Target: an ionisation energy of 5.10 eV within 0.10 eV. Candidates: 15 films with (110) faces. Calculations: PBEsol, VASP, one at a time.

Band gap of the candidates, from earlier calculations:

| candidate | crystal structure | film | band gap (eV) |
|---|---|---|---|
| Li3ICl2(110) | I4/mmm | 13.7 Å | 4.7 |
| HgCdTe2(110) | Pmc2_1 | 8.0 Å | 1.0 |
| Pb4TeSe2S(110) | P4mm | 9.2 Å | 0.5 |
| Mg2SeS(110) | P4/mmm | 8.0 Å | 2.3 |
| TiPdSi(110) | half-Heusler | 10.3 Å | 0.2 |
| PbSe(110) | rock salt | 17.5 Å | 0.6 |
| ZnS(110) | zinc blende | 15.2 Å | 2.3 |
| GaAlN2(110) | – | 10 Å, Al at the surface | 0.7 |
| NaI(110) | – | 11 Å, Na at the surface | 3.2 |
| BPC2(110) | – | 11 Å, B at the surface | 0.4 |
| V2Zn2O7(110) | C2/m | 15.1 Å | 2.1 |
| NbBO4(110) | I4_1/amd | 4.4 Å | 2.5 |
| MgSnAs2(110) | I-42d | 4.3 Å | 1.3 |
| Al2GaN3(110) | – | 9 Å, Ga at the surface | 0.4 |
| Li3Al3Cl2F10(110) | – | 9 Å, Cl at the surface | 5.3 |

Among films with (110) faces, a larger band gap has mostly gone with a higher ionisation energy in earlier results. The choice of candidate follows this trend.

Starting with NaI(110), the ionisation energy comes out as 5.56 eV. The result exceeds the target. Next: NbBO4(110), whose band gap is smaller (2.5 eV). Result: 7.85 eV. With NbBO4(110), the result moved away from the target. The rule of thumb fails here, so band gap is not the only factor. The search continues. Since the last result is too high, the next candidate has a smaller band gap: TiPdSi(110), at 0.2 eV, giving 4.21 eV. A straight line through the last two results puts the target at a band gap of about 0.8 eV. Nearest among those left: GaAlN2(110) (0.7 eV), which gives 4.40 eV. Too low. Next candidate, larger in band gap: MgSnAs2(110) (1.3 eV), with 5.45 eV. Linear estimate from the last two results: band gap about 1.1 eV. Closest remaining candidate: HgCdTe2(110), at 1.0 eV. Result: 5.10 eV. The result matches the target 5.10 eV, so this is the crystal looked for. The search stops after six runs.